On the share of Se replaced by S at which PbSe (rock salt) attains a set transverse speed of sound

For PbSe (rock salt), the share of Se replaced by S is varied until the transverse speed of sound equals 1.958 km/s within 0.009 km/s. All runs use PBE in CP2K 2026.2. Only the settings 0, 25, 50, 75 and 100 % can be used for runs.

The first run is made at 25 %. Result: 1.919 km/s. The result falls short of the target. To learn the direction, a second run is made at 50 %. It gives 1.960 km/s. The target is reached within the tolerance, and the search is stopped.